For KCl (CsCl type), which thickness of a film with (110) faces gives a minimum direct gap of 5.446 eV within 0.006 eV? Calculations with HSE06@PBE in GPAW decide. The geometries used here come from a relaxation with PBE. Given: calculations can be carried out at 8.1, 10.8, 13.6 and 16.3 Å and at no intermediate or further setting.

Starting at 13.6 Å: 5.472 eV. The result exceeds the target. To find the direction, a second run is made at 8.1 Å, giving 5.373 eV.

Bracket: 8.1 Å to 13.6 Å. Run inside it, at 10.8 Å: 5.450 eV. This is within the tolerance, and the search ends.